Using VASP and PBE, a series of runs was performed on Nb (bcc) to locate the share of Nb replaced by Ti at which its density equals 8.6 g/cm³ within 0.2 g/cm³. Results can be obtained at 0, 25, 50, 75 and 100 %, but not at intermediate or further settings.

Starting at 25 %, the calculation returns 7.6 g/cm³. This is below the target. Since a single run does not show which direction to take, a second run is made at 0 %, giving 8.5 g/cm³. As this lies within the tolerance around the target value, 8.6 g/cm³, the search stops here after two runs.